At which biaxial strain in the (0001) plane does Zr2HfTi2N5 (R-3m) have a density of 8.385 g/cm³? A deviation of up to 0.010 g/cm³ is accepted. The search uses PBEsol calculations run in Quantum ESPRESSO. No runs can be made at settings other than -2.4, -1.6, -0.8 and 0 %.

At 0 %, the first run gives 8.143 g/cm³. The current value is too low. It is known that stretching a crystal usually lowers its density. The next setting is chosen on that basis. The run uses −1.6 %. It gives 8.304 g/cm³. The last two results define a straight line. It meets the target near −2.40 %. The next run is at −2.4 %, the nearest available setting, and gives 8.384 g/cm³. The setting −2.4 % gives 8.384 g/cm³. The target is met after three runs.